Target: a density of 11.00 g/cm³ for Tc (fcc), within 0.10 g/cm³. Setting: share of Tc replaced by Co. Method: PBE in VASP. Calculations are available only at 0, 25, 50, 75 and 100 %.

The first run, at 100 %, gives 9.02 g/cm³.

The search began at an end of the available settings. That result falls short of the target. The next candidate is 50 %, on the only side left. It yields 10.56 g/cm³.

A straight line through the last two points meets the target near 36 %. We take 25 %, the nearest setting, which gives 10.94 g/cm³.

The tolerance is met, and the search ends here.